The pressure at which the maximum zone-centre phonon frequency without LO shift of Si3N4 (I-43d) equals 939 cm⁻¹, to within 3 cm⁻¹, is found by calculations in VASP with PBEsol. Only the following settings are available for calculation: 0, 4, 8, 12 and 16 GPa.

First run: 0 GPa, result 921 cm⁻¹.

The first run used a setting at one end of the range, and its value was too low. Only settings on one side remain, so the next run uses 4 GPa. It gives 939 cm⁻¹. The tolerance is met, so no further run is needed.